We search for the thickness of a film with (10-10) faces that gives AlP (wurtzite) an ionisation energy of 6.543 eV within 0.004 eV. The ionisation energy is calculated with PBE0@PBE in GPAW. The structures were not relaxed with the method used here but with PBEsol. Only the settings 6.7, 10, 13.4 and 16.7 Å are available for calculation.

The search starts at 6.7 Å, which gives 6.599 eV.

A value that is too high at the end of the range leaves only one direction open. This was the case for the first run. The next run used 10 Å. The calculation gave 6.541 eV. This is within the tolerance. The search is complete.